Target: a minimum direct gap of 0.53 eV for GeBiSbTe4 (single layer), within 0.02 eV. The setting to vary is the biaxial strain in its plane. All runs use r2SCAN in VASP. The search is limited to 0, +1.2, +2.4 and +3.6 %. Runs cannot be made at any other setting.

A first calculation at 0 % gives 0.67 eV. No setting lies past the one used first. That first value was too high. The search can therefore move in one direction only. It moves to +1.2 %, which gives 0.58 eV. A linear estimate from the last two runs points to about +1.9 %. The closest setting that can be used is +2.4 %. The result there is 0.50 eV. The search ends without a match. The results for +1.2 % and +2.4 % bracket 0.53 eV. No setting lies between them. Neither is close enough. The best is +2.4 %, which gives 0.50 eV. A line through both results crosses the target near +1.9 %.